The question is which of 14 crystals of two elements has a minimum direct gap of 3.95 eV, within 0.30 eV. The minimum direct gap is calculated with LDA in FLEUR, one candidate at a time. Before these calculations, each structure was relaxed with r2SCAN. The following table lists the candidates with the mean atomic mass of each, taken as known.

| candidate | mean atomic mass (u) |
|---|---|
| GaAs (zinc blende) | 72 |
| CuCl (wurtzite) | 49 |
| LiF (rock salt) | 13 |
| KF (rock salt) | 29 |
| HfO2 (fluorite) | 70 |
| Si7Ge (P-43m) | 34 |
| ZnO (P4_2/mnm) | 41 |
| GaAs (wurtzite) | 72 |
| Lu2Te3 (R-3c) | 147 |
| NaF (rock salt) | 21 |
| SrF2 (fluorite) | 42 |
| BeO (P4_2/mnm) | 13 |
| NbN (I4_1md) | 53 |
| La2O3 (P-3m1) | 65 |

Within crystals of two elements, previous results suggest that a higher mean atomic mass usually comes with a smaller minimum direct gap, so the mean atomic mass serves as a guide.

Starting with LiF, the calculation gives 9.15 eV. The value is too high, which points to a higher mean atomic mass. The next choice, HfO2 at 70 u, yields 3.61 eV. A straight line through the last two results puts the target at a mean atomic mass of about 67 u. Of the candidates left, La2O3 comes nearest, at 65 u, and gives 3.82 eV. The result lies within the allowed deviation from the target, and this crystal ends the search.